The aim is to find the pressure at which the band gap of SiC (wurtzite) reaches 3.15 eV, within 0.01 eV. Calculations with HSE06 in Quantum ESPRESSO are used to answer this. Structural relaxation was done separately, with PBEsol, before the properties were calculated. Calculations are available only at the settings 0, 5, 10, 15 and 20 GPa.

At 15 GPa, the first calculation yields 3.17 eV.

Since the result is too high and its dependence on the setting is not yet known, a second calculation is made at 20 GPa, giving 3.15 eV. The result falls within the tolerance, which ends the search after two runs.